We next determine the share of Re replaced by V that gives AlRe3 (Fm-3m) a volume per atom of 13.953 Å³, within 0.040 Å³, through a series of PET-OMAD-S calculations in UPET 0.3.1. Runs are available at 0, 33.3, 66.7 and 100 % and at no other settings.

The first run, at 100 %, gives 13.435 Å³. Because the first run was already at a limit of the range and came out too low, the remaining choices all fall on one side. 33.3 % was next in line and produced 13.958 Å³. This meets the target of 13.953 Å³ within the tolerance, which concludes the search.